Which share of Zn replaced by Mg gives Zn2GeSnN4 (Pc) a lattice parameter b of 6.73 Å? We accept results within 0.01 Å. The calculations use VASP 6.6.1 with PBE. We can only run the calculation at 0, 25, 50, 75 and 100 %. No other settings are available.

We start at 75 %. The result is 6.79 Å.
The result is too high, and one run cannot tell us which way to move. At 100 % we get 6.82 Å.
A straight line through the last two runs reaches the target at about 25 %. The nearest available setting is 25 %. It gives 6.70 Å.
We draw a straight line through the last two results. It meets the target near 44 %. We run at 50 %, the closest setting, and get 6.75 Å.
We end with the pair 25 % and 50 %. They are neighbours, and their results lie on either side of 6.73 Å. Neither is within the tolerance. The closer one is 50 %, at 6.75 Å. Along a straight line between the two results, the target would be reached at about 40 %.

The table below lists all runs in the order they were made.

| share replaced (%) | b (Å) |
|---|---|
| 75 | 6.79 |
| 100 | 6.82 |
| 25 | 6.70 |
| 50 | 6.75 |